The task is to find, among 9 crystals that contain magnesium, one whose effective hole mass is 1.31 mₑ within 0.06 mₑ. Calculations use LDA in CP2K, one crystal at a time. Before these calculations, each structure was relaxed with PBEsol. Candidates and their band gap, known from earlier calculations:

```
candidate,structure,band gap (eV)
MgZn5Te3S3,P3m1,0.3
MgCr4CdSe8,F-43m,0.4
Ca2Mg3CdSb4,Cm,0.6
Mg2Ge2N3Cl3,R3,1.7
Mg2SiGeO6,R3,4.5
Mg2GeS2O2,Cm,0.9
MgZnSe2,R3m,1.4
MgZn4Hg3S8,Pm,0.5
Mg3SeS2,P31m,2.7
```

Guide for crystals that contain magnesium, from earlier results: a larger band gap mostly comes with a larger effective hole mass. The first candidate is Ca2Mg3CdSb4. Its effective hole mass comes out at 0.19 mₑ. The result falls short, so the search moves to a larger band gap: Mg2SiGeO6 (4.5 eV) yields 2.07 mₑ. A linear estimate gives a band gap of about 2.9 eV. The closest remaining candidate is Mg3SeS2, at 2.7 eV, with 0.60 mₑ. After three runs, the search stops without a result. The results so far and the rule behind the search put the band gap of the wanted crystal between 2.7 eV and 4.5 eV. No untried candidate lies in that range. The closest result was Mg3SeS2, with 0.60 mₑ.